For LaPd5 (P6/mmm), the volume per atom depends on share of Pd replaced by Pt. The aim is a value of 17.923 Å³, within 0.020 Å³. The calculations are done with PBEsol in the unnamed plane-wave code. The settings at which a calculation may be performed are restricted to 0, 40, 60, 80 and 100 %.

The search begins at 40 %. There the value is 18.098 Å³. This is too high. One run does not show which way to go. So the second run is at 80 %. It gives 18.216 Å³. The last change moved away from the target. The next run goes the other way, to 0 %. It yields 17.933 Å³. The value is close enough to the target. No further runs are needed.